The question was which biaxial strain in the (010) plane gave ScInCu2O4 (C2/m) a minimum direct gap of 1.06 eV, within 0.01 eV. It was answered with calculations using PBEsol in GPAW 26.7.0. The geometries had been relaxed with a different method, r2SCAN, prior to these calculations. Runs were possible only at the following settings: 0, +1, +2 and +3 %.

At 0 %, the first run gave 1.25 eV. A value that was too high came from the first run, which had used the setting at the end of the range. The search therefore continued with +1 % on the only side left, and this run gave 1.19 eV. The last two runs, joined by a straight line, pointed to about +3.2 %. At +3 %, the closest available setting, the result was 1.06 eV. This value was accepted as within the tolerance, which ended the search.